We searched 12 crystals that contain gallium for one with an elastic constant C12 of 33 GPa, within 3 GPa. Each candidate was calculated in turn with PET-MAD-S 1.6+D3(BJ) in UPET 0.3.1.

For each candidate, the mean nearest-neighbour distance is known from earlier calculations, as shown in the following table.

| candidate | mean nearest-neighbour distance (Å) |
|---|---|
| Al3GaBiAs3 (R3m) | 2.4771 |
| GaIn5Sb6 (P-4m2) | 2.7786 |
| Ga3In2N5 (I-4m2) | 1.9955 |
| GaInSb2 (P3m1) | 2.6902 |
| GaAs (wurtzite) | 2.4421 |
| Ga3In3WO12 (R3) | 1.9390 |
| Al4GaAsP4 (R3m) | 2.3643 |
| Ga2TeSe (P6_3mc) | 2.4980 |
| AlGa3TlN5 (R3m) | 1.9446 |
| ScAlGaN3 (I4mm) | 2.0139 |
| AlGaAg2Se4 (I-4) | 2.4537 |
| GaInS2 (R3m) | 2.4318 |

We guided the choice by a trend seen in earlier results for crystals that contain gallium. Those with a larger mean nearest-neighbour distance mostly show a lower elastic constant C12. For Ga3In3WO12, the first candidate, the elastic constant C12 is 109 GPa. To lower the result, we chose GaInSb2, whose mean nearest-neighbour distance is larger (2.6902 Å). This gives 32 GPa. Its value matches 33 GPa within the tolerance, so this crystal is the one we looked for.